## Tuning the minimum direct gap of AlGaSbP (I2_12_12_1) through the shear strain between [100] and [001]

To find the shear strain between [100] and [001] at which AlGaSbP (I2_12_12_1) attains a minimum direct gap of 0.326 eV, within 0.010 eV, we performed a series of PBE calculations with VASP. Since runs are possible only at 0, +1.8, +3.6 and +5.4 %, the answer is restricted to these values.

The first calculation, at 0 %, gives 0.417 eV. With the first run at the edge of the range giving too high a value, the search could continue in one direction only, and the run at +1.8 % then gave 0.402 eV.

The last step moved the value in the right direction but not far enough, so we continued to +5.4 %, which gives 0.298 eV. A straight line through the last two results reaches the target at about +4.4 %. The nearest available setting is +3.6 %, which gives 0.359 eV. No available setting reached the target of 0.326 eV within the tolerance. Although it lies between the results for the adjacent settings +3.6 % and +5.4 %, both miss it, with +5.4 % coming closest at 0.298 eV. A straight line between the two results would reach the target at about +4.6 %.